Here the search runs over 11 crystals with the half-Heusler structure. The aim is a shear modulus of 53.74 GPa, within 4.00 GPa, and each candidate is calculated separately with r2SCAN in the unnamed code. Previous calculations provide the formation energy for all candidates. They are shown in the table that follows.

\begin{tabular}{lr}
\hline
candidate & formation energy (eV/atom) \\
\hline
AlCuAg & 0.1280 \\
PdRuGe & -0.1558 \\
HfPtSi & -1.1099 \\
TiNiSi & -0.8248 \\
VFeBi & 0.3412 \\
ZnGaAu & -0.2117 \\
RuWSi & -0.2046 \\
VCoSi & -0.5425 \\
NiRuSi & 0.0438 \\
ScAuSn & -0.8662 \\
AlGaAu & -0.3526 \\
\hline
\end{tabular}

Within crystals with the half-Heusler structure, earlier results show a higher formation energy mostly paired with a lower shear modulus, and this is what guides the choice here. First we calculate AlCuAg, which gives 9.05 GPa. The value falls short, so we pick VCoSi, whose formation energy is lower at -0.5425 eV/atom. It yields 118.35 GPa. The two latest results, taken on a straight line, point to a formation energy of roughly -0.1462 eV/atom. We choose PdRuGe, whose formation energy of -0.1558 eV/atom is the nearest remaining, and obtain 53.58 GPa. Since the result is within the tolerance, the search has found its crystal.